TiSi2O6 (C222): choice of biaxial strain in the (001) plane for a target mean nearest-neighbour distance

This entry looks for the biaxial strain in the (001) plane at which TiSi2O6 (C222) has a mean nearest-neighbour distance of 1.6239 Å, within 0.0005 Å. The runs use rigid-ion Morse in LAMMPS. Only -2, -1, 0, +1 and +2 % can be used as settings.

The first calculation is done at 0 %. It gives 1.6228 Å. The last result was too low. The choice of the next setting follows from the fact that stretching a crystal usually moves its atoms apart. That setting is +2 %. It yields 1.6282 Å. The target lies between the results at 0 % and +2 %. The next run is at +1 %, between the two. It gives 1.6255 Å. The search ends without a match. The target of 1.6239 Å falls between the results for the neighbouring settings 0 % and +1 %. Neither result is within the tolerance. The best is 0 %, with 1.6228 Å. A straight line between them would reach the target at about +0.4 %.